Runs with PBE in VASP search for the biaxial strain in the (001) plane that brings the density of Cd2HgTe3 (C222) to 6.099 g/cm³, within 0.006 g/cm³. Runs are possible only at 0, +1, +2 and +3 %.

Starting at 0 % yields 6.137 g/cm³. Because stretching a crystal usually lowers its density, a value that is too high calls for a move toward +2 %. There the result is 6.058 g/cm³. Drawing a straight line through the last two results puts the target at about +1.0 %. The run at +1 %, the nearest setting, gives 6.096 g/cm³. Close enough to 6.099 g/cm³. The search stops after three runs.